Finding a crystal with a given band gap among crystals of space group C2

This section searches 12 crystals of space group C2 for one with a band gap of 0.493 eV, to within 0.100 eV. Candidates are calculated one at a time with PBE in GPAW. The crystal structures were not relaxed with the method used for the properties but, in a preceding step, with PBEsol.

The following table gives the mean atomic mass of each candidate, which is known beforehand.

| candidate | mean atomic mass (u) |
|---|---|
| AlGa3Ag4Te4Se4 | 93.37 |
| Zr2HfTiSO7 | 46.07 |
| NaGaSiGeO6 | 28.94 |
| ZnIn4CdSe8 | 90.63 |
| TiSi2O6 | 22.23 |
| AlGa2In3P6 | 58.06 |
| WSiGe2O8 | 40.43 |
| Si2GeSnO8 | 31.29 |
| W2MoSiGe5 | 94.98 |
| TiNiSi2Ge2 | 51.33 |
| Zr2HfTiS4O4 | 50.09 |
| Si3SnO8 | 27.58 |

Earlier results for crystals of space group C2 indicate that a higher mean atomic mass mostly goes together with a smaller band gap. The choice of candidates was based on this. For TiSi2O6, the first candidate, the band gap is 4.309 eV. As this is above the target, the next candidate is ZnIn4CdSe8, whose mean atomic mass of 90.63 u is higher. Its calculation yields 0.862 eV. Since the result lies above the target, the next candidate should have a higher mean atomic mass. This is W2MoSiGe5, with 94.98 u, and its calculation gives 0.000 eV. With the result too low, AlGa3Ag4Te4Se4 is chosen next for its lower mean atomic mass of 93.37 u. It gives 0.492 eV. With this result the search is complete: this crystal is the one that was looked for, and it took four runs to find it.